Screening of crystals that contain magnesium for a target longitudinal speed of sound

Among 12 crystals that contain magnesium, the aim was to find one with a longitudinal speed of sound of 4.705 km/s within 0.100 km/s. The longitudinal speed of sound was calculated for one candidate at a time with PET-MAD-S 1.6 in UPET. The search was guided by the known mean atomic mass of each candidate, given in the table below.

```
candidate     structure  mean atomic mass (u)
Na2Mg2SbAs         Pccm                  48.5
Mg2PBr             P3m1                  39.9
KMg2Ga            F-43m                  39.4
MgZn4O5           I-4m2                  36.6
MgCu2SnTe4          I-4                  97.6
Mg2ZnCdS4         I-42m                  44.3
CaMgBiF          P4/nmm                  73.1
MgSe        zinc blende                  51.6
MgAu          CsCl type                 110.6
MgO         zinc blende                  20.2
Mg3Be2Se4S        I-4m2                  43.9
MgCd5TeSe5           Cm                  92.4
```

Candidates were selected using the trend found earlier for crystals that contain magnesium: a higher mean atomic mass mostly came with a lower longitudinal speed of sound.

The initial candidate, MgAu, gave a longitudinal speed of sound of 3.319 km/s. The result was too low, so a crystal with a lower mean atomic mass was chosen next: MgCd5TeSe5, with a mean atomic mass of 92.4 u. It gave 3.562 km/s. Since the value fell short of the target, the next candidate had a lower mean atomic mass. This was CaMgBiF (73.1 u), which gave 3.802 km/s. The next candidate, MgSe, was chosen for its lower mean atomic mass of 51.6 u, because the previous value was too low. It gave 4.653 km/s. This crystal met the requirement, and the search ended after four runs.